At which number of layers does the energy above the bulk of MoTeSe (P6_3mc) reach 0.485 J/m², within 0.004 J/m²? This is answered with rev-vdW-DF2 calculations in Quantum ESPRESSO 7.5. Calculations can be carried out only at the following settings: 1, 2, 3 and 4 layers.

Starting at 3 layers, the result is 0.458 J/m².

This is too low, and one run does not show which way to go, so a second run is made at 4 layers. It gives 0.484 J/m². The search is complete, since this value is within the tolerance.